We looked for the share of As replaced by N at which BAs (zinc blende) has a density of 5.297 g/cm³, to within 0.040 g/cm³, using LDA in CP2K. Only the settings 0, 25, 50, 75 and 100 % were available for the runs.

The first run, at 100 %, gave 3.583 g/cm³. After the first run at the end of the range gave too low a value, the only settings left were on one side of it. We ran 75 % next. The result was 4.448 g/cm³.

From a linear estimate through the last two runs, the target lay at about 50 %. We ran the nearest available setting, 50 %, and got 4.994 g/cm³. A straight line through the last two runs reached the target at about 36 %. The nearest available setting was 25 %, which gave 5.280 g/cm³. With that, the target was met and the search was closed.